KCl (rock salt): change in volume per atom against pressure

Target: change in volume per atom of KCl (rock salt) equal to −4.364 % ± 0.400 %, varying the pressure. Method: r2SCAN, run in VASP 6.6.1. The set of permitted settings is restricted to 1, 2, 3 and 4 GPa.

At 2 GPa the calculation yields −8.011 %. Too low. With one point the direction is undetermined, so the next run is at 4 GPa: −13.400 %.

A straight line through the two most recent runs puts the target at roughly 0.6 GPa. The next run uses 1 GPa, the closest possible setting, and yields −4.488 %. The tolerance is met, and no further runs are needed. The search took three runs.